The question is simple to state: what strain along [1-100] under uniaxial stress gives WMoS4 (P-6m2) a minimum direct gap of 2.87 eV, to within 0.01 eV? Calculations with PBE0@PBE in GPAW provide the answer. The crystal structures used here had already been relaxed with PBE+D3(BJ). The settings at which I am able to carry out runs are -2, -1, 0, +1 and +2 %.

The first run, at 0 %, gives 2.92 eV. The value is too high. With only one run I cannot tell in which direction to move, so I try +2 % next and obtain 2.82 eV. If I draw a straight line through the last two results, it meets the target near +1.0 %. I run the closest available setting, +1 %, and obtain 2.87 eV. That meets the tolerance, and the search is complete.